This section determines the biaxial strain in the (010) plane required for GaAgSeS (Pm) to reach a volume per atom of 18.77 Å³ within 0.02 Å³. All runs were performed in GPAW 26.7.0 at the PBE+D3(BJ) level. Calculations are available only at -2.25, -1.5, -0.75 and 0 %.

An initial calculation at 0 % resulted in 18.92 Å³. As the result is too high and stretching a crystal usually gives it more volume, the search was moved accordingly. With -1.5 %, 18.62 Å³ was obtained. A straight line through the last two runs reaches the target at about -0.75 %. The nearest available setting, -0.75 %, gave 18.77 Å³. With 18.77 Å³ at -0.75 %, the target is met, and the search ends after three runs.